Which of 13 crystals that contain selenium has a density of 5.7 g/cm³, to within 0.2 g/cm³? To answer this, the density is calculated for one candidate at a time, with PBE in VASP 6.6.1. The mean atomic mass of each candidate is known already. The values are these:

```
candidate           mean atomic mass (u)
Mg3SeS2 (Fmmm)                      36.0
CdSe4 (P6/mmm)                      85.7
Cs2BeSe2 (P6/mmm)                   86.6
Be3Te2Se (I-4m2)                    60.2
MgSe (Cmmm)                         51.6
Pt3Se (Cu3Au type)                 166.1
MgSe (I4/mmm)                       51.6
BiSb2Se (P6/mmm)                   132.9
Sn4Se3S (P1)                        93.0
Nb2SnSe (P4/nmm)                    95.9
TlSe2 (P6/mmm)                     120.8
Be2Se (CdI2 type)                   32.3
Pb2Se (Pn-3m)                      164.5
```

Earlier results for crystals that contain selenium show that those with a higher mean atomic mass mostly have a higher density. This guides the choice of the next candidate.

The first candidate is Cs2BeSe2, whose density comes out as 3.7 g/cm³.

Since the value falls short of the target, the next candidate should have a higher mean atomic mass. This is TlSe2, at 120.8 u, which yields 7.0 g/cm³.

The last two results, taken on a straight line, point to a mean atomic mass of about 107.3 u. We therefore take Nb2SnSe, whose mean atomic mass of 95.9 u is nearest, and obtain 7.9 g/cm³.

With Nb2SnSe the value moved in the wrong direction, which shows that mean atomic mass does not decide everything. The search continues. Since the value exceeds the target, the next candidate should have a lower mean atomic mass. This is Sn4Se3S, at 93.0 u, which yields 5.6 g/cm³.

The result fits the target, so this is the crystal in question. In all, four runs were made.